## Selecting from crystals of three elements by band gap

This search covers 13 crystals of three elements. It seeks a band gap of 3.094 eV (tolerance 0.100 eV) and calculates it with HSE06 in VASP 6.6.1 for one candidate at a time. Structures were relaxed beforehand with PBEsol. Already available for all candidates is the mean atomic mass:

```
candidate     structure  mean atomic mass (u)
CrAgO2             C2/m                 47.97
CaZn2As2          P-3m1                 64.14
ZnHg3Se4          P-43m                122.88
Al4GaSb5            R3m                 78.65
Al2CdSe4            I-4                 68.89
Ca2TeSe          P4/mmm                 71.68
KNbO3               R3m                 36.00
LuNiBi     half-Heusler                147.55
Al2GaSb3           P3m1                 81.49
Cd4TeS3            Pmm2                 84.18
GaB3Sb4           P-43m                 73.65
Ga2InSb3           P3m1                103.26
YScAs2           P4/mmm                 70.93
```

Guide for crystals of three elements, from earlier results: a higher mean atomic mass mostly comes with a smaller band gap. Calculated first, Ga2InSb3 has a band gap of 0.406 eV. The result falls short, so the search moves to a lower mean atomic mass: KNbO3 (36.00 u) yields 3.752 eV. On a straight line through the last two points, the target lies near a mean atomic mass of 49.23 u. CrAgO2 (47.97 u) is nearest and yields 3.031 eV. This crystal is the one looked for, found after three runs.